Matching a target band gap within crystals of space group R3m that contain carbon

Task: among 9 crystals of space group R3m that contain carbon, find one with a band gap of 0.24 eV, within 0.05 eV. I compute one candidate at a time, using optB88-vdW in SIESTA.

Earlier calculations give the mean nearest-neighbour distance of each candidate:

| candidate | mean nearest-neighbour distance (Å) |
|---|---|
| Si4Ge2SnC3 | 2.1174 |
| SiPbC2 | 1.9997 |
| SiSnC2 | 1.9794 |
| Si2Ge3C3 | 2.0534 |
| TaC | 2.0961 |
| Si4Ge2PbC3 | 2.1318 |
| GeSiC2 | 1.9306 |
| TiSiC2 | 1.9553 |
| WC | 2.2019 |

Previous results for crystals of space group R3m that contain carbon link mean nearest-neighbour distance and band gap. Those with a larger mean nearest-neighbour distance mostly have a smaller band gap, and I choose on that basis.

1. First candidate: WC. Result: 0.00 eV.
2. Below target. The next choice is Si4Ge2PbC3, with a smaller mean nearest-neighbour distance of 2.1318 Å, giving 0.00 eV.
3. That is below the target. Next is TaC, with a smaller mean nearest-neighbour distance of 2.0961 Å. Result: 0.00 eV.
4. Too low a result was obtained, and the next candidate, Si2Ge3C3, was picked for its smaller mean nearest-neighbour distance of 2.0534 Å. Its result is 0.21 eV.

That is the crystal sought. I needed four runs to find it.